### Biaxial strain in the (0001) plane and the extinction coefficient at 193 nm of Zr2PtS6 (P-31m)

The question addressed here is at which biaxial strain in the (0001) plane the extinction coefficient at 193 nm of Zr2PtS6 (P-31m) comes to 1.630, allowing a deviation of 0.005. Calculations with rev-vdW-DF2, run in VASP, are used to answer it. Calculations in this data set can be run only at -1, 0, +1 and +2 %, and no intermediate settings are available.

Starting at 0 %, the value obtained is 1.540. Because the value falls short of the target and the right direction cannot be told from a single run, a second run is placed at -1 %, with the result 1.536. The last change went the wrong way. A run on the other side, at +2 %, returns 1.627. This is within the tolerance of the target, so the search ended here after three runs.